This section follows a search for the biaxial strain in the (0001) plane at which the density of ZrHfTiN3 (P3m1) equals 8.975 g/cm³ within 0.020 g/cm³, using PBE in VASP 6.6.1. It is worth keeping in mind that the runs are limited to a fixed set of settings, namely -1.5, -0.75, 0, +0.75 and +1.5 %.

A first calculation at 0 % yields 8.907 g/cm³. Our current result is too low. We know from physics that stretching a crystal usually lowers its density. This points to −1.5 % as the next setting, and the calculation gives 9.066 g/cm³. A linear estimate based on the last two runs places the target at roughly −0.64 %. At −0.75 %, the closest setting we can use, the result is 8.986 g/cm³. This is within the tolerance of the target, so the search ends here.